### Setting the mean nearest-neighbour distance of BaSrTi2O6 (P4/mmm) by strain along [001] under uniaxial stress

At which strain along [001] under uniaxial stress does the mean nearest-neighbour distance of BaSrTi2O6 (P4/mmm) reach 2.103 Å, within 0.002 Å? Calculations with PBEsol in VASP 6.6.1 are used to find out. Runs can be done only at -3, -1.5, 0, +1.5 and +3 %, and at no other settings.

The search opens with a run at 0 %. The result is 2.121 Å. The value so far is too high. Since stretching a crystal usually moves its atoms apart, the next run uses -1.5 %, which gives 2.112 Å. Using a straight line through the two latest runs, the estimate is about -3.0 %. The nearest setting available is -3 %. Result: 2.103 Å. That is within tolerance of the target, so the search stops here after three runs.

Below is a summary of all runs, in the same order in which they were carried out.

```
strain (%)	mean nearest-neighbour distance (Å)
0	2.121
-1.5	2.112
-3	2.103
```